**Which biaxial strain in the (001) plane gives the target maximum zone-centre phonon frequency without LO shift in AlSb (zinc blende)**

For AlSb (zinc blende), the maximum zone-centre phonon frequency without LO shift is to be brought to 308 cm⁻¹ within 1 cm⁻¹ by choosing the biaxial strain in the (001) plane. Runs use PBE in SIESTA. Runs are possible only at -3.6, -2.4, -1.2 and 0 %.

The first run, at -3.6 %, gives 329 cm⁻¹.

The first run used the setting at one end of the range, and its value was too high. Only settings on one side remain, so -1.2 % is next. It gives 316 cm⁻¹.

A straight line through the last two runs reaches the target at about +0.3 %. The nearest available setting, 0 %, gives 308 cm⁻¹.

This is close enough, and the search ends.